This search looks for the strain along [100] under uniaxial stress that brings the density of Ga2InAsP2 (Imm2) to 4.852 g/cm³, within 0.006 g/cm³, using PBEsol in VASP 6.6.1. The settings open to us are limited to -2.4, -1.2, 0, +1.2 and +2.4 %.

The first run, at 0 %, gives 4.789 g/cm³. Next run: -1.2 %, chosen because the value is too low and stretching a crystal usually lowers its density. It gives 4.819 g/cm³.

Drawing a straight line through the last two results puts the target near -2.5 %. Next run at -2.4 %, the nearest available, gives 4.851 g/cm³. Target reached within the tolerance after three runs, so no further runs are needed.